Search for a specified static permittivity among crystals of space group C2

This memo describes a search among 12 crystals of space group C2 for one with a static permittivity of 12.3, within 0.2. Candidates are calculated one by one with r2SCAN in the unnamed code. The candidates and their band gap, as obtained in earlier calculations, are listed in the table below.

```
candidate     band gap (eV)
Al4GaInAs2P4          1.763
Ge2Se3S               2.118
Zn2Si2As3P            1.427
Li2In2SeS3            2.499
Ge3SnSe8              1.927
InPSe2S2              2.235
Ga3AsP2O12            4.653
MgGa2Te2Se2           1.991
Mg2Ge2As3P            1.460
Sn2Se3S               1.817
Lu4S5O                2.744
GaPSe2S2              2.170
```

Earlier results for crystals of space group C2 show that those with a larger band gap mostly have a lower static permittivity. This guides the choice of the next candidate.

1. For Ge2Se3S, the first candidate, the calculated static permittivity is 9.0.
2. Since the result falls short of the target, the next candidate should have a smaller band gap. This is Mg2Ge2As3P (1.460 eV), which gives 11.7.
3. The result lies below the target, so Zn2Si2As3P is taken next because of its smaller band gap of 1.427 eV. It gives 12.3.

This is the crystal in question, and no further candidates are examined.